Using the unnamed code at the HSE06 level, we looked for a crystal among 10 crystals of space group Fmm2 that contain silicon whose formation energy is −0.692 eV/atom, within 0.010 eV/atom, one calculation at a time.

The table gives the volume per atom of each candidate, taken from earlier calculations.

| candidate | volume per atom (Å³) |
|---|---|
| Zr3WSi2 | 17.625 |
| Ta3NbSi2 | 16.038 |
| SiGe4Sn3C8 | 13.043 |
| TiTa3Si2 | 15.794 |
| ZrTa2MoSi2 | 16.264 |
| ZrTa3Si2 | 16.674 |
| ZrTa2NbSi2 | 16.715 |
| Ti3MoSi2 | 14.880 |
| Ta3WSi2 | 15.567 |
| V3MoSi2 | 13.300 |

Among earlier results for crystals of space group Fmm2 that contain silicon, those with a larger volume per atom mostly have a lower formation energy, which guides the choice here.

Starting with Ta3WSi2, we obtain −0.523 eV/atom. Too high. A larger volume per atom should help, so Ta3NbSi2 (16.038 Å³) comes next, giving −0.680 eV/atom. The last two results, taken on a straight line, point to a volume per atom near 16.074 Å³. Next is ZrTa2MoSi2, closest at 16.264 Å³. It gives −0.593 eV/atom. The rule of thumb fails for ZrTa2MoSi2, whose result moved away from the target. Clearly the volume per atom is not the whole story, and the search continues. To bring the value down, I pick ZrTa3Si2, with a larger volume per atom (16.674 Å³), and get −0.695 eV/atom. This is the crystal sought, so the search ends here.